Finding the thickness of a film with (001) faces that gives NiSi (Pnma) a target mean nearest-neighbour distance

Using VASP at the r2SCAN level, we search for the thickness of a film with (001) faces that brings the mean nearest-neighbour distance of NiSi (Pnma) to 2.2603 Å within 0.0004 Å. Runs are available at 5.5, 8.3, 11 and 13.8 Å and at no intermediate values.

Initially, at 5.5 Å, the value is 2.2241 Å. Starting from the outermost setting produced a result that was too low. This leaves one side of the range, and 8.3 Å is tried next, giving 2.2543 Å. Still short of the target after a step in the right direction, the search continues at 11 Å, yielding 2.2601 Å. This value is within the tolerance, and the search stops here after three runs.